This section determines the pressure that brings the density of Ga2In3As2P3 (R3m) to 5.160 g/cm³, to within 0.010 g/cm³, using r2SCAN+D4 as implemented in the unnamed code. Calculations are available only at the settings 0, 1, 2, 3 and 4 GPa.

A first calculation at 0 GPa gives a value of 4.962 g/cm³.

The value so far is too low. Since pressure raises the density, the next run used 2 GPa, which gave 5.096 g/cm³.

A straight line fitted to the previous two runs crosses the target at about 3.0 GPa. The next calculation uses the closest available setting, 3 GPa, and yields 5.159 g/cm³.

The result falls within the tolerance, which ends the search after three runs.

The following table summarizes every run in the order in which it was performed.

```
pressure (GPa)  density (g/cm³)
0                         4.962
2                         5.096
3                         5.159
```